Matching a wanted band gap within a set of crystals of four elements

We looked for a crystal with a band gap of 1.519 eV, within 0.100 eV, among 9 crystals of four elements. Each candidate was calculated in turn with optB88-vdW in VASP. The crystal structures had been relaxed beforehand with r2SCAN. The table below lists the mean atomic mass of the candidates, which was known before the search began.

| candidate | structure | mean atomic mass (u) |
|---|---|---|
| TaWMoC2 | R3m | 96.95 |
| Al2GaInO6 | Cm | 33.45 |
| Li2SbAsO6 | R3 | 30.66 |
| AlGa2InSb4 | Cm | 96.04 |
| CdCu2GeS4 | Ama2 | 55.05 |
| Ca2GaAgTe4 | I-42m | 96.02 |
| Ca2HfTiO6 | P4/mmm | 40.25 |
| Zr2TiWSi4 | Pmm2 | 65.81 |
| KLaHf2O6 | I-42m | 63.10 |

The selection was guided by earlier results for crystals of four elements, in which the band gap was mostly smaller where the mean atomic mass was higher.

The first crystal calculated was CdCu2GeS4. Its band gap came out at 0.000 eV. Since the result was too low, the search moved to Li2SbAsO6, a crystal with a lower mean atomic mass of 30.66 u. Its value was 3.378 eV. A straight line through the last two results put the target at a mean atomic mass of about 44.08 u. Of the candidates left, Ca2HfTiO6 came nearest, at 40.25 u, and it gave 1.675 eV. The search ended without a match. Taken together with the rule that had guided it, the results indicated that the desired crystal would have its mean atomic mass between 40.25 u and 55.05 u, yet none of the candidates still untried fell within that range. The nearest value obtained was that of Ca2HfTiO6, at 1.675 eV.